We search among 11 crystals of three elements for one with an electronic permittivity of 1.86 within 0.20, computing one candidate at a time with r2SCAN in the unnamed plane-wave code.

For each candidate, the band gap is known from earlier calculations. The table lists these values.

| candidate | structure | band gap (eV) |
|---|---|---|
| GeSnSe4 | I-4 | 1.859 |
| Al5AsN4 | I-4 | 2.379 |
| MgHfF6 | R-3 | 8.370 |
| Zn2CdTe3 | P3m1 | 1.342 |
| LaAgO2 | P6_3/mmc | 3.314 |
| HfRhSb | half-Heusler | 1.242 |
| Ba2ZrO4 | I4/mmm | 3.618 |
| Ba2Ag2O3 | C2/m | 2.135 |
| LuGaO3 | R-3c | 4.650 |
| Sc2GaN3 | Cmc2_1 | 1.417 |
| YAl3O6 | R3 | 5.893 |

Among crystals of three elements, a larger band gap has mostly gone together with a lower electronic permittivity in earlier results, and the search makes use of this.

Candidate one is Sc2GaN3, which yields 6.49. Too high. Next comes LuGaO3, with a larger band gap of 4.650 eV. We obtain 4.25. The last two results define a line that meets the target at a band gap of roughly 8.099 eV. We choose MgHfF6, with 8.370 eV, and get 1.93. With its value inside the tolerance around the target of 1.86, this crystal completes the search after three runs.